The task is to find the strain along [010] under uniaxial stress at which the density of Ga7InSe4S4 (Cm) reaches 4.47 g/cm³, within 0.01 g/cm³. Calculations with PBE+D3 in SIESTA 5.4.2 answer this. Calculations are available only at -2, -1, 0, +1 and +2 %.

The search starts at -2 %. The result is 4.49 g/cm³.

A result that is too high calls for a change of setting. The change is chosen because stretching a crystal usually lowers its density. -1 % is taken next. It yields 4.47 g/cm³.

This value is close enough to the target. The search is complete.